The task is to find, among 9 crystals of space group P-3m1, a crystal whose volume per atom is 34.29 Å³ to within 0.40 Å³. Each candidate is calculated in turn with PET-OMAD-S, using UPET 0.3.1.

We can use the mean atomic mass, which is already known for all candidates, and which the table below lists.

```
candidate   mean atomic mass (u)
TiMoN2                     42.96
Nb4AlRuC2                  65.46
Sr2CaTe3                   99.69
ScAgSe2                    77.69
YSc5N6                     33.14
Ti8Mo4CN3                  51.30
Nb3SnPb2O9                 63.72
Bi2O3                      93.19
Cu2Sn3                     96.64
```

We can guide the search with a trend seen in earlier results for crystals of space group P-3m1: where the mean atomic mass is higher, the volume per atom is mostly larger as well. The first candidate is Bi2O3, and the calculation gives 15.15 Å³. The result lies below the target. Following the rule of thumb, we pick a crystal whose mean atomic mass is higher, namely Sr2CaTe3 (99.69 u), and obtain 34.32 Å³. With this result the search is over, because this crystal is the one being sought.